## Mean nearest-neighbour distance of Al2AsP (R3m) as a function of strain along [0001] under uniaxial stress

Question: at which strain along [0001] under uniaxial stress does the mean nearest-neighbour distance of Al2AsP (R3m) reach 2.409 Å, within 0.001 Å? We answer this with MACE-MPA-0 calculations in MACE 0.3.16. Runs are only possible at -0.5, 0, +0.5 and +1 %.

At +0.5 %, the first calculation gives 2.406 Å. The search stands at a value that is too low. It is known that stretching a crystal usually moves its atoms apart. Following that, the next setting is +1 %. It gives 2.409 Å. The result falls within the tolerance. The search is done, with two runs in total.